## Screening crystals that contain sulfur for a wanted value of the minimum direct gap

This experiment searches 10 crystals that contain sulfur for a minimum direct gap of 1.546 eV, allowing 0.070 eV either way. Each candidate is calculated separately with RPBE, using GPAW 26.7.0. Lattice and atomic positions were taken from an earlier relaxation carried out with PBEsol.

The table gives the known mean atomic mass of all candidates.

```
candidate   structure  mean atomic mass (u)
Lu2ZnS4        spinel                  77.7
ZnS            P6_3mc                  48.7
ZnCdSi2S6          R3                  42.6
BaCSNCl        P2_1/m                  46.2
CdZnS2             Pm                  60.5
GaInTeS        Pmn2_1                  86.1
ZnCdHg4S6          Cm                  97.7
MgPb2SeS2       P-3m1                  97.0
ScAgS2            R3m                  54.2
ZnCd3Se2S2       P3m1                  78.1
```

Among crystals that contain sulfur, a higher mean atomic mass has mostly gone together with a smaller minimum direct gap in earlier results. The search uses this as a guide. Starting with ZnCd3Se2S2, the calculated minimum direct gap is 0.883 eV. Because the last result falls short of the target, ScAgS2 is taken next for its lower mean atomic mass of 54.2 u. Its result is 1.985 eV. Joining the last two results by a straight line gives a mean atomic mass of roughly 63.7 u for the target. The nearest candidate left is CdZnS2 (60.5 u), and it gives 1.552 eV. This value satisfies the tolerance, and the search among the crystals stops with this one.